Matching a desired cohesive energy within crystals that contain calcium

The question is which of 12 crystals that contain calcium has a cohesive energy of 4.5 eV/atom, within 0.1 eV/atom. Candidates were calculated one after another with AFQMC using the unnamed code. The crystal structures had previously been relaxed with r2SCAN.

The following table gives the known mean atomic mass of every candidate.

```
candidate	mean atomic mass (u)
CaMgC4 (Cmmm)	19
BaCaO4 (Cmmm)	40
SrCa2O3 (Immm)	36
Ca2SiGeO6 (Fm-3m)	28
CaF2 (Pnnm)	26
Cs2Ca2AsP (P4mm)	75
CaTe (NiAs type)	84
Ca2CdO3 (P-3m1)	40
CaF2 (fluorite)	26
CaSe (zinc blende)	60
CaC2 (P4_2/mnm)	21
CaSe (P6_3/mmc)	60
```

In the search, use was made of the tendency, seen in earlier results for crystals that contain calcium, of a higher mean atomic mass to go mostly with a lower cohesive energy. The first candidate is CaTe, whose cohesive energy was calculated as 4.0 eV/atom. This result is too low, so a candidate with a lower mean atomic mass was taken next: Cs2Ca2AsP, with a mean atomic mass of 75 u. It gave 2.9 eV/atom. Against the rule of thumb, Cs2Ca2AsP led away from the target. The mean atomic mass is thus not the sole factor, and further candidates were considered. As the value fell short of the target, SrCa2O3, whose mean atomic mass is lower at 36 u, was calculated next and gave 5.2 eV/atom. As the value exceeded the target, CaSe (zinc blende), whose mean atomic mass is higher at 60 u, was calculated next and gave 4.2 eV/atom. Too low a result led to the choice of a crystal with a lower mean atomic mass, namely BaCaO4 (40 u), which yielded 4.4 eV/atom. The result matches the target of 4.5 eV/atom, and the search among the crystals was ended.